Goal: find a crystal among 14 crystals that contain selenium with a band gap of 0.744 eV ± 0.100 eV. Each candidate gets its own HISS+SOC run in the unnamed code. All structures come from an earlier relaxation with HSE06. The mean atomic mass is already known for each candidate:

```
candidate            mean atomic mass (u)
Bi2SeO6 (Ccce)                       65.9
Cu2SeC2SN2 (Pm)                      36.3
Cu4Se3C4SN4 (R3m)                    39.2
GaCdSbSe (R3m)                       95.7
Ag2SnTe2Se (Cmc2_1)                 111.4
ScInSe2 (R3m)                        79.4
CuSeCN (R3m)                         42.1
MgSe (zinc blende)                   51.6
Ag2HgGeSe2S2 (Fmm2)                  88.9
Zn4CdTeSe4 (R3m)                     81.7
MgAg2GeSe2S2 (Fmm2)                  66.8
Cu4SeC4S3N4 (R3m)                    33.3
SrAgBiSe3 (P2_1/m)                  106.9
ZnAg2GeSe2S2 (Fmm2)                  72.0
```

The choice leans on earlier results for crystals that contain selenium, where a higher mean atomic mass has mostly meant a smaller band gap. I started with MgSe, which gives a band gap of 3.931 eV. Too high. Going to a higher mean atomic mass, I picked SrAgBiSe3 (106.9 u), which gives 1.068 eV. The result is above the target, so the next candidate should have a higher mean atomic mass. Ag2SnTe2Se has 111.4 u and comes out at 0.729 eV. So this crystal is the one, and no further candidates need checking.